For Sc2Al3Ga2N7 (Cm), the question is which biaxial strain in the (001) plane gives a density of 5.15 g/cm³, with a tolerance of 0.01 g/cm³. The runs use PBEsol in VASP 6.6.1. Calculations are available only at -3.6, -2.4, -1.2 and 0 %.

At 0 %, the first calculation gives 5.07 g/cm³. The value found up to this point is too low. Stretching a crystal usually lowers its density, so the search moves to −1.2 %, where the result is 5.16 g/cm³. This meets the target of 5.15 g/cm³ within the tolerance, which ends the search.